# Matching a target elastic constant C33 across crystals of space group P-3m1

Which of 16 crystals of space group P-3m1 has an elastic constant C33 of 281.7 GPa, within 10.0 GPa? We calculate the elastic constant C33 one candidate at a time with PET-OMat-S in UPET 0.3.1.

The following table gives the mean nearest-neighbour distance of the candidates, taken from earlier calculations.

```
candidate    mean nearest-neighbour distance (Å)
Hg2PdPt3Te6                                2.705
Ta3Al2W3C4                                 2.269
Co2PdSi6                                   2.311
VCr2N3                                     2.047
Co6Cu                                      2.455
CuAu2Pt3Sn6                                2.728
MnCuTe2                                    2.803
InPdSn2                                    2.791
Ni2Pd                                      2.506
TiAlMoC                                    2.279
Zn2NiO3                                    2.143
NbCrRu4N6                                  2.096
In3Ag5                                     2.967
Zr2HfCN2                                   2.274
ZrHf2CN2                                   2.295
Al6Co3AgIr2                                2.539
```

We choose candidates using a trend from earlier results for crystals of space group P-3m1: where the mean nearest-neighbour distance is larger, the elastic constant C33 is mostly lower. The first candidate is ZrHf2CN2, and its elastic constant C33 comes out as 405.9 GPa. We need a lower result, so we take Al6Co3AgIr2, with a larger mean nearest-neighbour distance of 2.539 Å. The calculation gives 274.7 GPa. This crystal matches the target of 281.7 GPa, and the search ends.